Finding the share of Si replaced by Ge that gives Si (diamond) a target maximum zone-centre vibration frequency

We determine the share of Si replaced by Ge at which Si (diamond) has a maximum zone-centre vibration frequency of 390.50 cm⁻¹. The tolerance is 4.00 cm⁻¹. Calculations use PBE as implemented in CP2K. Calculations are available only at 0, 25, 62.5, 75 and 100 %.

We begin with 100 %, which gives 272.01 cm⁻¹. A value that is too low results from the first, extreme setting. Only the settings on one side stay in play. 75 % follows and gives 382.55 cm⁻¹. The change moved toward the target but fell short. The next run goes further, to 62.5 %. This yields 391.68 cm⁻¹. With this result inside the tolerance, the search stops. An interpolation between the runs places exactly 390.50 cm⁻¹ near 64.1 %.